We search 10 crystals of four elements for a crystal with an effective electron mass of 0.141 mₑ, accepting deviations up to 0.010 mₑ. Each candidate is calculated separately with RPBE+D3 in VASP. As a preliminary step, the crystal structures had been relaxed with PBEsol, and these structures were then used unchanged. For each candidate, the band gap is already known from previous calculations, as the table shows.

```
candidate,structure,band gap (eV)
Al2Ga4SbAs5,Pm,0.316
Sr4Ca4GeSn3,Pm,0.322
Mg2SiGeN4,Pc,3.534
Sr2Ca2GeSn,Pmn2_1,0.363
Cs6CuAuO2,P-6m2,1.657
AlInCu2O4,R-3m,0.806
Sr4Ca4Ge3Sn,Pm,0.408
MgZnSn2O6,R3,2.119
Na2Zn2SeC,P4mm,0.657
Al2Ga4SbP5,Pm,0.672
```

Earlier results for crystals of four elements show that those with a larger band gap mostly also have a larger effective electron mass, and this guides the choice of the next candidate. As the first candidate we take MgZnSn2O6. Its effective electron mass comes out at 0.250 mₑ. Since the result lies above the target, we turn to a crystal with a smaller band gap, namely Cs6CuAuO2 at 1.657 eV. It gives 0.496 mₑ. Contrary to the guiding rule, Cs6CuAuO2 moved the result away from the target, indicating that more than the band gap is involved. We continue with the remaining candidates. To bring the value down toward the target, a crystal with a smaller band gap is chosen next: Al2Ga4SbAs5, at 0.316 eV, which gives 0.040 mₑ. By a straight line through the last two results, the target lies near a band gap of 0.613 eV. Na2Zn2SeC comes closest among the rest (0.657 eV) and gives 0.128 mₑ. The straight line through the last two results hits the target near 0.707 eV in band gap. Of the crystals left, Al2Ga4SbP5 is nearest, with 0.672 eV. It comes out at 0.144 mₑ. This crystal thus meets the target within the tolerance, which concludes the search after five runs.